The question here is the pressure at which the volume per atom of CdSnSbI (Pmmn) comes to 29.60 Å³, within 0.08 Å³. It is answered by calculations with PBE+D3(BJ) in the unnamed plane-wave code. Calculations can be done at 0, 0.5, 1, 1.5 and 2 GPa and at no other setting.

A first calculation at 0 GPa yields 30.05 Å³.

It is known that pressure lowers the volume per atom. With the current value too high, the search continues at 0.5 GPa, which yields 29.57 Å³.

With this value the target of 29.60 Å³ is met, and no further run is needed.

An interpolation between runs puts the exact value of 29.60 Å³ at about 0.469 GPa.